The target is a lattice parameter c of 12.817 Å for BaWO4 (I4_1/a), within 0.060 Å. The setting to vary is the share of O replaced by Se. Each run uses PET-OMAD-S in UPET. Only the following settings can be computed: 0, 3.12, 6.25 and 12.5 %.

We start at 12.5 %. The result is 13.740 Å. An extreme setting was tried first. The value there is too high. Only one direction is left open. Setting 3.12 % is run next. It yields 12.790 Å. The result is close enough to 12.817 Å. No further run is needed. An interpolation between the runs puts exactly 12.817 Å at about 3.39 %.